The goal is a minimum direct gap of 3.25 eV, within 0.03 eV, for BP (zinc blende). The setting to adjust is the shear strain ε_xy, and each run uses r2SCAN in the unnamed code. Runs can only be set up at the following settings: 0, +0.29, +0.57, +0.86, +1.43 and +2 %.

At 0 %, the first run gives 3.60 eV. Since the starting setting was an extreme one and its result came out too high, the search can only move in one direction. Trying +0.57 % gives 3.45 eV.

Taking a straight line through the last two points, the target falls at about +1.33 %. Running at the nearest setting, +1.43 %, gives 3.23 eV. Since this is within the tolerance, no further runs are needed. In total the search took three runs.